This entry searches 13 crystals of two elements for one whose density is 2.762 g/cm³ to within 0.200 g/cm³. Candidates are calculated one after another with PBEint, using GPAW 26.7.0.

Already known for all of them, the mean atomic mass is shown in the following table.

| candidate | structure | mean atomic mass (u) |
|---|---|---|
| HfS2 | CdI2 type | 81 |
| MoSe2 | P6_3/mmc | 85 |
| MnS | wurtzite | 43 |
| SnO2 | P4_2/mnm | 50 |
| ZnS | wurtzite | 49 |
| AlNi | CsCl type | 43 |
| CdSe | wurtzite | 96 |
| GaAs | wurtzite | 72 |
| LiF | rock salt | 13 |
| AlN | wurtzite | 20 |
| SnSb | rock salt | 120 |
| PtSe2 | CdI2 type | 118 |
| SnSe2 | CdI2 type | 92 |

Earlier results for crystals of two elements point to a tendency for the density to be higher when the mean atomic mass is higher, and the search makes use of this.

The crystal AlN comes first, and its density turns out to be 3.211 g/cm³. That is too high, so a crystal with a lower mean atomic mass is chosen next: LiF, whose mean atomic mass is 13 u. It gives 2.636 g/cm³. This meets the target of 2.762 g/cm³ within the tolerance, so this crystal is the match, after two runs.